## Which biaxial strain in the (0001) plane gives Ni3Pb2S2 (R-3m) the wanted density

I looked for the biaxial strain in the (0001) plane at which the density of Ni3Pb2S2 (R-3m) comes to 8.872 g/cm³, within 0.020 g/cm³, using PBEsol in VASP. We can only run the calculations at -1.5, 0, +1.5 and +3 %.

At 0 %, the first run gives 9.033 g/cm³.

The value so far is too high. Since stretching a crystal usually lowers its density, the next run was +3 %, which gave 8.714 g/cm³.

From a straight line through the last two points, the target falls at about +1.5 %. At +1.5 %, the nearest setting, the result is 8.877 g/cm³.

That is within the tolerance of the target, so the search ends here.